## Density of CdHg2SnSe4 (Pmmm) and the biaxial strain in the (001) plane required for a given value

Calculations with PBEsol in VASP are carried out at several values of the biaxial strain in the (001) plane until the density of CdHg2SnSe4 (Pmmm) lies within 0.02 g/cm³ of 8.50 g/cm³. Calculations are available at the following settings only: -4.5, -3, -1.5 and 0 %.

The search begins at 0 %, which gives 8.38 g/cm³. The search has so far produced a value that is too low. Because stretching a crystal usually lowers its density, it proceeds to -1.5 %, where the result is 8.51 g/cm³. This falls within the tolerance of the target, so the search ends.